We look for a maximum zone-centre phonon frequency without LO shift of 811.76 cm⁻¹, to within 20.00 cm⁻¹, among 15 crystals that contain zirconium, calculating the candidates one by one with MACE-MPA-0+D3(BJ) in MACE 0.3.16. The following table summarises what earlier calculations tell us about the volume per atom of each candidate.

```json
[
  {"candidate": "Zr3GeO8 (P-4m2)", "volume per atom (Å³)": 11.24},
  {"candidate": "ZrHfSO3 (Pmm2)", "volume per atom (Å³)": 14.55},
  {"candidate": "BaCaZr2O6 (Fm-3m)", "volume per atom (Å³)": 14.68},
  {"candidate": "Zr4BiSb3O14 (R-3m)", "volume per atom (Å³)": 13.83},
  {"candidate": "ZrHfVS6 (P3m1)", "volume per atom (Å³)": 20.06},
  {"candidate": "ZrHfTiSiS8 (I-4)", "volume per atom (Å³)": 18.74},
  {"candidate": "Sr3ZrTi2O9 (P-3m1)", "volume per atom (Å³)": 12.82},
  {"candidate": "ZrGe2SnO6 (R3m)", "volume per atom (Å³)": 14.32},
  {"candidate": "BaZrAl2O6 (R32)", "volume per atom (Å³)": 11.00},
  {"candidate": "CaZrO3 (I4/mcm)", "volume per atom (Å³)": 13.43},
  {"candidate": "NaLaZr2O6 (I-42m)", "volume per atom (Å³)": 13.69},
  {"candidate": "ZrHf2Se5S (P3m1)", "volume per atom (Å³)": 23.82},
  {"candidate": "BaZrAl2O6 (I-42m)", "volume per atom (Å³)": 10.92},
  {"candidate": "Sr2ZrPbO6 (P4/mmm)", "volume per atom (Å³)": 14.95},
  {"candidate": "ZrGePb2O6 (Pmm2)", "volume per atom (Å³)": 14.08}
]
```

Previous results for crystals that contain zirconium point to a simple trend, in which those with a larger volume per atom mostly have a lower maximum zone-centre phonon frequency without LO shift. The choice of candidates follows this trend.

Our first choice is ZrHf2Se5S. Its maximum zone-centre phonon frequency without LO shift is 302.97 cm⁻¹.

Too low, so we move to a smaller volume per atom and try CaZrO3 (13.43 Å³). Its result is 809.82 cm⁻¹.

Its value matches the target of 811.76 cm⁻¹ within the tolerance, so this is the crystal the search was meant to find.